Here we look for a crystal among 8 crystals of space group Pm-3m with a density of 4.83 g/cm³, within 0.30 g/cm³, calculating the density with PBE in VASP 6.6.1 candidate by candidate.

The table below gives the known mean atomic mass for each candidate.

| candidate | mean atomic mass (u) |
|---|---|
| BaSr3S4 | 66.05 |
| Lu3ZrP4 | 92.50 |
| B4P3N | 18.77 |
| Sn3PbS4 | 86.45 |
| Lu3ZrN4 | 84.02 |
| NdB6 | 29.87 |
| HgRu3B | 102.92 |
| Pd4N | 87.94 |

In earlier results for crystals of space group Pm-3m, the ones with a higher mean atomic mass mostly had a higher density as well. This serves as a guide for the search.

The first candidate is Lu3ZrP4, and its density comes out as 7.58 g/cm³.

That is too high, so the next candidate has a lower mean atomic mass: Lu3ZrN4, with 84.02 u. It gives 10.68 g/cm³.

The result for Lu3ZrN4 moved away from the target, against the rule of thumb, so the mean atomic mass is not all that counts. The search goes on. Since the result is above the target, a crystal with a lower mean atomic mass comes next. NdB6, at 29.87 u, gives 4.92 g/cm³.

That matches 4.83 g/cm³ within the tolerance, so this crystal is the one sought, found after three runs.